## Finding a crystal with a target mean nearest-neighbour distance among crystals of space group Fmm2

This search asks which of 14 crystals of space group Fmm2 reaches a mean nearest-neighbour distance of 2.47 Å, with a tolerance of 0.03 Å. The calculations use PBE in CP2K 2026.2 and treat the candidates one by one.

The table below gives the mean atomic mass of each candidate, a value we already know before the search begins.

| candidate | mean atomic mass (u) |
|---|---|
| K2Na2Pb2PN3 | 61.2 |
| NbW2Mo2 | 130.5 |
| InRh2Ge3 | 89.8 |
| Cs2SnI3Br3 | 111.7 |
| ZnRh2Ge3 | 81.5 |
| Sr2Ru2N3F3 | 47.6 |
| CaGaSi3 | 38.8 |
| Ba2Rh2N3F3 | 57.9 |
| Ca2Ru2N3F3 | 38.1 |
| Ba6Sr6Pb4SO3 | 112.9 |
| Al3CoCu2 | 44.5 |
| Al3NiCu2 | 44.5 |
| Al3Cu2Rh | 51.8 |
| AlGaIn2As4 | 78.3 |

Earlier results for crystals of space group Fmm2 show that those with a higher mean atomic mass mostly have a larger mean nearest-neighbour distance as well, and we can use this to guide our choice.

To get started, we calculate InRh2Ge3 and obtain 2.67 Å. This is too high, so we next try a crystal with a lower mean atomic mass: K2Na2Pb2PN3, whose mean atomic mass is 61.2 u. It gives 2.52 Å. Estimate by straight line: mean atomic mass ≈ 51.7 u. Next Al3Cu2Rh (51.8 u): 2.45 Å. That is close enough to 2.47 Å, which makes this crystal the one we wanted. We needed three runs to find it.